**The strain along [0001] under uniaxial stress at which VFeC (P3m1) reaches a target maximum atomic spin moment**

The task: find the strain along [0001] under uniaxial stress at which VFeC (P3m1) has a maximum atomic spin moment of 1.149 μB, to within 0.005 μB. We compute with PW91 in SIESTA 5.4.2. We take the crystal structures from an earlier relaxation with PBEsol. The set of possible settings consists of -0.8, 0, +0.8 and +1.6 % and nothing in between.

A first run at 0 % returns 1.084 μB.

Since the value is too low and the direction unknown, we add a run at +1.6 %. It returns 1.147 μB. This matches the target 1.149 μB within the tolerance, so no further run is needed. The search uses two runs.